The aim is to find the thickness of a film with (110) faces at which the mean nearest-neighbour distance of Rb2Se (antifluorite) reaches 3.414 Å, within 0.004 Å. This is determined with r2SCAN+D3(BJ)-ATM calculations in the unnamed code. Runs are available at 5.7, 11.5, 17.2 and 23 Å and at no intermediate or further settings.

A first run at 11.5 Å results in 3.393 Å. This is too low. Since one run does not show which direction to go, a second run is made at 5.7 Å. It gives 3.347 Å. The value moved away from the target. The next run is therefore at 17.2 Å, on the opposite side, and gives 3.412 Å. This meets the target within the tolerance. The search stops here, with three runs made in total.

The runs described above are listed in the following table in order of execution.

| thickness (Å) | mean nearest-neighbour distance (Å) |
|---|---|
| 11.5 | 3.393 |
| 5.7 | 3.347 |
| 17.2 | 3.412 |